Here the search runs over crystals, not settings: 11 crystals of space group P4_12_12, each calculated in turn with PET-MAD-S 1.6 in UPET, until one has a lattice parameter c of 6.99 Å within 0.09 Å.

This table lists the known mean atomic mass of each candidate.

| candidate | mean atomic mass (u) |
|---|---|
| PbF2 | 82 |
| NaAlO2 | 20 |
| GeO2 | 35 |
| LiAlO2 | 16 |
| PbH2 | 70 |
| KAlO2 | 25 |
| GeF2 | 37 |
| TiO2 | 27 |
| SnF2 | 52 |
| CO2 | 15 |
| SiO2 | 20 |

In earlier results for crystals of space group P4_12_12, the lattice parameter c mostly rises with the mean atomic mass, so a higher mean atomic mass points to a larger lattice parameter c. This guides our choice.

First comes SnF2: 8.42 Å. The result is above the target, so we move to a lower mean atomic mass. The crystal SiO2, at 20 u, gives 6.93 Å. That matches 6.99 Å closely enough, and we have found our crystal.